Calculations with PBE in VASP were run on one candidate at a time to find which of 14 crystals that contain chromium had a formation energy of −2.04 eV/atom, within 0.07 eV/atom.

The candidates and their known mean atomic mass were as follows.

| candidate | structure | mean atomic mass (u) |
|---|---|---|
| Cr2RuB2 | Cmcm | 45 |
| Cr2Ni12P7 | P-6 | 49 |
| CrP | rock salt | 41 |
| Cr3SiO8 | Pmmm | 26 |
| Cr2AlSn2 | Cmce | 74 |
| SrCr2Ga2 | F222 | 66 |
| Cr2W3N5 | P-6m2 | 73 |
| CrNi4 | I4/m | 57 |
| CrAgAu4 | Cmc2_1 | 158 |
| Y8CrIn3 | P6_3mc | 92 |
| Cr4AlCuS8 | F-43m | 40 |
| CrWO6 | P4/mmm | 41 |
| ZrTi2Cr2N5 | R3m | 36 |
| Ta2CrRuN4 | P3m1 | 71 |

In earlier results for crystals that contain chromium, a higher formation energy was mostly found where the mean atomic mass was higher. This trend guided the search.

1. Y8CrIn3 was calculated first and gave −0.25 eV/atom.
2. The value was too high. The search moved to a lower mean atomic mass with Cr3SiO8 (26 u), which gave −2.06 eV/atom.

This crystal met the tolerance, and the search ended with it. In total, two runs were made.